This search looks for the biaxial strain in the (001) plane at which In2AsN (P-4m2) has a volume per atom of 20.89 Å³, within 0.02 Å³. Each run uses r2SCAN in VASP 6.6.1. Runs are available only at -3, -2, -1 and 0 %.

Starting at 0 %, the calculation gives 21.35 Å³. So far the result is too high. Because stretching a crystal usually gives it more volume, the search moved to −2 %. That run gave 21.05 Å³. A linear estimate from the last two runs puts the target near −3.1 %. The closest setting is −3 %, which gives 20.88 Å³. The search finished after three runs. The last result is within the tolerance.

Below is a table of all runs from this description, listed in order of execution.

| strain (%) | volume per atom (Å³) |
|---|---|
| 0 | 21.35 |
| −2 | 21.05 |
| −3 | 20.88 |